### Selection of a crystal by band gap from crystals of three elements

Among 12 crystals of three elements, a crystal with a band gap of 0.97 eV, within 0.20 eV, was sought by calculating the band gap of one candidate after another with HSE06+D3 in VASP. Earlier calculations give the volume per atom for each candidate, as shown below.

| candidate | volume per atom (Å³) |
|---|---|
| MgAsSe3 (R-3) | 25.3 |
| H11C16N3 (P-1) | 9.8 |
| InSiTe3 (P-31m) | 31.4 |
| ZrSeS (P2/m) | 24.6 |
| H6SeC8 (P2_1) | 11.1 |
| MgPSe3 (R-3) | 24.2 |
| CaCl2O4 (Ccce) | 15.0 |
| ScNbF8 (Amm2) | 12.1 |
| Sb2Te2Se (R-3m) | 30.4 |
| InBiS3 (R3m) | 24.4 |
| MgAl2Se4 (R-3m) | 24.1 |
| P2Te2Se (R-3m) | 23.6 |

Earlier results for crystals of three elements show that those with a larger volume per atom mostly have a smaller band gap, and this trend guided the choice.

Starting with ScNbF8, the calculation gives a band gap of 6.32 eV.

This is too high, so a crystal with a larger volume per atom is taken next: InSiTe3, with a volume per atom of 31.4 Å³. It gives 1.04 eV.

This crystal is therefore the one that was sought, and the search ended there.